# A target change in volume per atom among point defects in crystals that contain arsenic

Among 10 point defects in crystals that contain arsenic, the aim is to find one with a change in volume per atom of 1.0 %, within 0.2 %. The change in volume per atom is calculated with PBE in CP2K 2026.2, one candidate at a time.

The distance to the site's neighbours of every candidate is known from earlier calculations. The following table collects these values.

| candidate | crystal structure | defect | mean distance to neighbours (Å) |
|---|---|---|---|
| In4SbAs3 | Amm2 | 8.33% Sn | 2.84 |
| Sr2AgPtAs2 | P-6m2 | Au-doped, cell of 24 atoms | 2.55 |
| AlInSbAs | Pmm2 | 25% Cd | 2.73 |
| TaNb3As2P2 | Cm | 16.7% S | 2.56 |
| AlInBiAs | R3m | 14.3% Se | 2.71 |
| SrCo2As2 | I4/mmm | 25% Si | 2.26 |
| B2SbAs | P-4m2 | Se-doped, cell of 32 atoms | 2.22 |
| GaInAsP | Cm | 25% Te | 2.80 |
| ZnSnAs2 | R3m | 7.14% Se | 2.63 |
| AlGa3Sb3As | P3m1 | 16.7% Se | 2.59 |

Earlier work on point defects in crystals that contain arsenic links the distance to the site's neighbours to the change in volume per atom. Where the distance to the site's neighbours is larger, the change in volume per atom is mostly larger as well. This guides the selection.

The search starts with AlGa3Sb3As with 16.7% Se, which gives -1.8 %. The value falls short of the target, so the search moves to a larger distance to the site's neighbours. The next candidate, In4SbAs3 with 8.33% Sn, has 2.84 Å. It yields 1.4 %. A linear estimate based on the two most recent results suggests a distance to the site's neighbours of about 2.81 Å. The nearest remaining crystal is GaInAsP with 25% Te, whose distance to the site's neighbours is 2.80 Å. It gives 5.6 %. The result for GaInAsP with 25% Te moved away from the target, against the rule of thumb. The distance to the site's neighbours is therefore not all that counts. The search goes on. Since the result is too high, a candidate with a smaller distance to the site's neighbours is chosen. ZnSnAs2 with 7.14% Se has a distance to the site's neighbours of 2.63 Å and gives 1.1 %. This crystal is therefore the one sought, and the search ends.